**Crystals of four elements: selection by effective electron mass**

Objective: an effective electron mass of 0.464 mₑ ± 0.040 mₑ among 8 crystals of four elements. Method: r2SCAN in Quantum ESPRESSO, one candidate per run. The crystal structures were relaxed with LDA beforehand.

Earlier calculations give the following values of minimum direct gap for the candidates.

| candidate | structure | minimum direct gap (eV) |
|---|---|---|
| LaYAl2O6 | R32 | 5.3 |
| KLi2BN2 | I4/mmm | 4.7 |
| Na2TaNbO6 | R3 | 3.1 |
| RbKH4N2 | Pm | 2.8 |
| KLaTi2O6 | P4/mmm | 2.7 |
| Ba2ZrTiO6 | Pmm2 | 3.2 |
| KNaH4N2 | Pm | 2.6 |
| LaScAl2O6 | R32 | 4.5 |

For crystals of four elements, earlier results link a larger minimum direct gap to a mostly larger effective electron mass. The next candidate is chosen on that basis.

Starting with LaYAl2O6, the calculated effective electron mass is 1.511 mₑ. Above target. The next candidate, Na2TaNbO6, has a smaller minimum direct gap of 3.1 eV and returns 0.637 mₑ. A straight line through the two latest points meets the target near a minimum direct gap of 2.7 eV, so KLaTi2O6 (2.7 eV) is chosen. Result: 0.615 mₑ. The result is too high. KNaH4N2, with a smaller minimum direct gap (2.6 eV), follows and gives 0.425 mₑ. This is the crystal that was looked for, and the search ends.